The maximum zone-centre phonon frequency without LO shift was to come to 356.48 cm⁻¹, within 20.00 cm⁻¹, for one of 12 crystals that contain antimony. The candidates were calculated singly with LDA in Quantum ESPRESSO 7.5. For each candidate the bulk modulus was known from earlier calculations, as listed in the following table.

| candidate | structure | bulk modulus (GPa) |
|---|---|---|
| AlGa2SbP2 | P3m1 | 75 |
| InSb | zinc blende | 47 |
| AlSb | zinc blende | 57 |
| GaSb | zinc blende | 57 |
| BSb | zinc blende | 111 |
| Al2SbAs | R3m | 64 |
| AlSb | wurtzite | 56 |
| Al2InSb3 | I-4m2 | 53 |
| AlB2SbP2 | P3m1 | 112 |
| Mg2AgSb | Heusler | 63 |
| Al4Sb3As | P3m1 | 60 |
| LiSbTe2 | R-3m | 39 |

The choice was guided by earlier results for crystals that contain antimony, in which a higher bulk modulus mostly went with a higher maximum zone-centre phonon frequency without LO shift. First, GaSb was calculated: 225.60 cm⁻¹. Since the value fell short of the target, AlGa2SbP2, with its higher bulk modulus of 75 GPa, was taken next, giving 426.07 cm⁻¹. From the last two results, a linear estimate placed the target near a bulk modulus of 69 GPa. The candidate closest to this, Al2SbAs with 64 GPa, gave 361.57 cm⁻¹. This one fell within the tolerance and was taken as the result of the search for 356.48 cm⁻¹.